For 12 crystals of space group I-4, the maximum zone-centre phonon frequency without LO shift is computed candidate by candidate with HSE06 in the unnamed plane-wave code until one reaches 689.3 cm⁻¹ within 10.0 cm⁻¹.

From earlier calculations, the candidates have the following mean nearest-neighbour distances:

```
candidate   mean nearest-neighbour distance (Å)
Cu2ZnSnS4                                 2.345
GeSnSe4                                   2.394
CdCuAgSiS4                                2.269
LiAgB2S4                                  2.077
LiCdAgSiS4                                2.277
AlGaCu2Te4                                2.609
AlGaCu2S4                                 2.284
ZnAg2SnS4                                 2.417
AlGaCu2Se4                                2.417
Be2GeSnAs4                                2.324
GeSnS4                                    2.252
LiAgB2Se4                                 2.207
```

Previous results for crystals of space group I-4 establish a tendency for the maximum zone-centre phonon frequency without LO shift to be lower where the mean nearest-neighbour distance is larger. The search makes use of this.

The first calculation, for Be2GeSnAs4, yields 553.7 cm⁻¹. The result is too low. Next is a crystal with a smaller mean nearest-neighbour distance: LiAgB2Se4, with 2.207 Å. It gives 615.3 cm⁻¹. The value falls short of the target. LiAgB2S4, whose mean nearest-neighbour distance is smaller at 2.077 Å, is calculated next. It gives 691.1 cm⁻¹. This crystal is therefore identified as the one sought, and no further candidates are examined.